Goal: a density of 5.06 g/cm³ ± 0.01 g/cm³ for Zn3HgS4 (Pm), by varying the biaxial strain in the (010) plane. Calculations: r2SCAN, the unnamed code. The search is restricted to the settings 0, +1, +2 and +3 %.

The run at +1 % comes out at 5.12 g/cm³. Because stretching a crystal usually lowers its density, a value that is too high calls for +2 %. Result: 5.06 g/cm³. This is within the tolerance of the target, so the search ends.